Strain along [0001] under uniaxial stress as a handle on the band gap of ZnS (P6_3mc)

So, for ZnS (P6_3mc), we're looking for the strain along [0001] under uniaxial stress where the band gap comes out at 1.95 eV, within 0.01 eV. Each run is a PBE calculation in the unnamed code. The runs available to us cover 0, +1.5, +3 and +4.5 %, and nothing in between.

The first run, at 0 %, gives 2.03 eV. Look at where we started: an end of the range, and the value was already too high. Only one direction is left, so we go to +3 %, which gives 1.86 eV. If the change were linear, the target would be at about +1.4 %. Nearest to that is +1.5 %, and the run there gives 1.95 eV. Here the result is inside the tolerance, and the search is done after three runs.